The aim of this part is to find the biaxial strain in the (001) plane at which the band gap of InTe (C2/m) reaches 0.232 eV, to within 0.007 eV, using r2SCAN+D3(BJ) calculations in GPAW. The crystal structures used here had already been relaxed with PBE+D3(BJ) before these calculations were carried out. Only the settings -1.5, -0.75, 0, +0.75 and +1.5 % were available for the runs.

The first run, at +0.75 %, gives 0.336 eV. This is too high, and one run alone does not show which way to go, so a second run was made at 0 %, which gives 0.357 eV. Because the last step was in the wrong direction, +1.5 %, on the opposite side, was tried next, and it gives 0.231 eV. This value is sufficiently close to the target, and so no further runs were needed. By interpolating between the runs, exactly 0.232 eV would correspond to a setting of about +1.493 %.